The strain along [001] under uniaxial stress is sought at which V2W3 (C2/m) has a density of 14.36 g/cm³ (tolerance 0.01 g/cm³). Runs are done with PET-MAD-S 1.6 in UPET. Runs can only be made at the following settings: 0, +1.2, +2.4 and +3.6 %.

At +3.6 %, the first calculation yields 14.23 g/cm³. Status: the value is too low. It is known that stretching a crystal usually lowers its density. Setting +2.4 % lies on the side this indicates, and its result is 14.29 g/cm³.

A straight line through the last two runs reaches the target at about +1.0 %. The nearest available setting, +1.2 %, gives 14.36 g/cm³. That meets the target of 14.36 g/cm³ within the set tolerance, so no further runs are needed.